# Finding a target electron affinity among films with (001) faces

The runs below search 9 films with (001) faces for one whose electron affinity is 4.6 eV, allowing 0.1 eV either way. Each run covers one candidate and uses AM05 in SIESTA.

Listed below is the mean nearest-neighbour distance for each candidate, known from calculations carried out earlier.

```
candidate     crystal structure                     film  mean nearest-neighbour distance (Å)
ZnP2(001)                     –   14 Å, P at the surface                               2.2330
NaBr(001)             rock salt                   11.9 Å                               2.9781
PbF2(001)                  Pnma                    7.8 Å                               2.4015
MgS(001)              rock salt                    7.8 Å                               2.5586
RbReO4(001)              I4_1/a                    6.5 Å                               1.9453
Ta2ZnO6(001)           P4_2/mnm                   13.7 Å                               1.9157
ZrHfO4(001)                P2_1                   10.5 Å                               2.0205
AgAsO2(001)                  C2                   18.9 Å                               1.9246
Zn3SbP5(001)                  –  14 Å, Sb at the surface                               2.2647
```

Among films with (001) faces, earlier results suggest that the electron affinity mostly falls as the mean nearest-neighbour distance rises. The search uses this to choose the next candidate.

1. The first candidate is MgS(001), and its electron affinity comes out as 2.7 eV.
2. That is below the target. The next candidate therefore has a smaller mean nearest-neighbour distance: AgAsO2(001), at 1.9246 Å, which gives 2.7 eV.
3. To bring the result up, the search picks a crystal with a smaller mean nearest-neighbour distance: Ta2ZnO6(001) (1.9157 Å). It gives 4.6 eV.

The search stops here, since this crystal is the one that was looked for.